At which strain along [100] under uniaxial stress does the volume per atom of TaNbO4 (P2_1/c) come to 11.57 Å³, within 0.01 Å³? Calculations with PBEsol in VASP are used to answer this. No runs can be made at settings other than -3, -1.5, 0, +1.5 and +3 %.

The initial run is at 0 %. It gives 11.67 Å³.

The next run uses -3 % and gives 11.57 Å³. It was chosen because the value so far is too high and stretching a crystal usually gives it more volume.

The value falls inside the tolerance, which ends the search.